Out of 11 crystals that contain platinum, which one has a bulk modulus of 119 GPa (within 4 GPa)? To find out, we calculated the bulk modulus for the candidates one after the other, using SevenNet-l3i5 in SevenNet. For each candidate, the volume per atom is known from previous calculations:

| candidate | structure | volume per atom (Å³) |
|---|---|---|
| YGaPt2 | P6_3/mmc | 19.09 |
| PtRu3SiGe3 | Pm | 15.10 |
| ZrPtGe | half-Heusler | 19.96 |
| Cu3Pt3SnSb | Pmm2 | 15.95 |
| Co2NiPt | Amm2 | 12.17 |
| PdPtSiGe | Pmc2_1 | 16.03 |
| Al8Cu2PtRu | C2 | 15.48 |
| Fe4CoNiPt2 | Pmmm | 12.82 |
| Y4Ni3PtSb4 | P-43m | 22.14 |
| Ni3PtSiGe3 | Pm | 14.05 |
| AuPt7 | Fm-3m | 15.96 |

Previous results for crystals that contain platinum suggest that the volume per atom and the bulk modulus tend to move in opposite directions: a larger volume per atom mostly means a lower bulk modulus. We let this guide our choice. First we calculated Fe4CoNiPt2: 185 GPa. This is higher than we want, so we went to YGaPt2, whose volume per atom of 19.09 Å³ is larger. We get 121 GPa. Since this is within the tolerance of the target, we can stop here.